# Setting the biaxial strain in the (11-20) plane to get the target mean nearest-neighbour distance for CoNiPd (P3m1)

To see where the mean nearest-neighbour distance of CoNiPd (P3m1) comes to 2.47 Å within 0.01 Å, I varied the biaxial strain in the (11-20) plane and calculated each case with EAM in LAMMPS 22 Jul 2025. Runs are possible only at -3, -2, -1 and 0 %.

At 0 %, the first result was 2.53 Å. The last result was too high, and since stretching a crystal usually moves its atoms apart, −2 % was the sensible next setting. That run gave 2.49 Å. Following a straight line through the last two results, I expected the target near −3.0 %. So I tried −3 %, the nearest setting, and got 2.47 Å. That falls within the tolerance, so I did not need further runs. It took three runs in all.